**A prescribed density for CdF2 (fluorite) and the biaxial strain in the (001) plane required to reach it**

The aim is to find the biaxial strain in the (001) plane that brings the density of CdF2 (fluorite) to 6.36 g/cm³, within 0.01 g/cm³. This is done by a sequence of calculations with PBEsol in VASP 6.6.1. The settings open to calculation are restricted to -3.6, -2.4, -1.2 and 0 %.

At -2.4 %, the first run yields 6.54 g/cm³. The value obtained so far is too high. Since stretching a crystal usually lowers its density, the next run is made at 0 %, which gives 6.36 g/cm³. The deviation from the target of 6.36 g/cm³ is within the tolerance, so the search stops here, after two runs in all.